Using PBEsol in the unnamed code, we calculate the density of states at the Fermi level of 12 crystals that contain indium one after another until one reaches 0.10 states/eV per atom within 0.02 states/eV per atom.

The table below lists the volume per atom of each candidate from earlier calculations.

| candidate | structure | volume per atom (Å³) |
|---|---|---|
| NbMnInCo | F-43m | 14.1 |
| Ti4In2BO | P-3m1 | 15.0 |
| GaInSbN | P3m1 | 21.4 |
| AgInTe2 | P3m1 | 33.2 |
| Ti4In2CO | P-3m1 | 14.3 |
| InAgPdRe | F-43m | 16.5 |
| InTlPN | R3m | 20.9 |
| GaInSbAs | R3m | 28.4 |
| Al3In | I4/mmm | 18.6 |
| In9Pb | C2 | 26.2 |
| In2SbP | R-3m | 23.8 |
| InAgSe2 | P3m1 | 27.6 |

For crystals that contain indium, earlier results link a larger volume per atom to a lower density of states at the Fermi level in most cases, which directs the search.

We start with Ti4In2CO, whose density of states at the Fermi level comes out at 0.54 states/eV per atom.

The value exceeds the target, and we choose GaInSbAs, whose volume per atom is larger at 28.4 Å³. It gives 0.10 states/eV per atom.

With this result, the search finds the crystal that matches the target of 0.10 states/eV per atom.